Looking through crystals of three elements for a given effective electron mass

So here's the problem: of 15 crystals of three elements, which one has an effective electron mass of 0.589 mₑ, to within 0.050 mₑ? We'll compute the effective electron mass one candidate at a time, with r2SCAN in VASP 6.6.1. We can start from what earlier calculations tell us, namely the band gap of each candidate:

```
candidate         structure  band gap (eV)
HfGeO4               P2_1/c           3.31
Al2BN3                 P3m1           5.00
SrWO4                I4_1/a           4.85
Si3GeO8                Pmmm           4.87
AgInTe2               I-42d           0.53
Cd4Te3Se              I-42m           1.06
GeSnO4              P-42_1m           1.78
LiSbS3                  R3c           0.70
Sc7InN8                Cmmm           0.64
LaGaO3                 R-3c           4.39
La2MgO4              I4/mmm           2.88
Mg5CdAs4              P-42m           0.62
MgMoO4               I4_1/a           2.74
Na2PtC2               P-3m1           0.42
KPbBr3     cubic perovskite           2.04
```

Earlier results for crystals of three elements show that those with a larger band gap mostly have a larger effective electron mass. That gives us a way to choose the next candidate.

The first candidate is SrWO4, which gives 3.007 mₑ.

The value is above the target, so we move to AgInTe2, with its smaller band gap of 0.53 eV. It gives 0.060 mₑ.

A linear estimate from the last two results points to a band gap of roughly 1.31 eV. So we take Cd4Te3Se, whose band gap is 1.06 eV, and get 0.089 mₑ.

Too low. We go to a larger band gap and take KPbBr3, whose band gap is 2.04 eV. That gives 0.223 mₑ.

The value is below the target, so we move to La2MgO4, with its larger band gap of 2.88 eV. It gives 0.559 mₑ.

That meets the target of 0.589 mₑ within the tolerance, so this crystal is the answer. The search took five runs.